Which biaxial strain in the (0001) plane gives WSeS (P6_3mc) a minimum direct gap of 1.504 eV, within 0.020 eV? This is determined with LDA in Elk 10.4.9. Structures were relaxed beforehand with r2SCAN+D3(BJ). The available settings are limited to -1, 0, +1 and +2 %.

Starting at 0 % gives 1.629 eV. This is too high, and one run does not show which way to go. A second run at −1 % gives 1.763 eV. A straight line through the last two runs reaches the target at about +0.9 %. The nearest available setting, +1 %, gives 1.508 eV. The result is within the tolerance, and the search stops.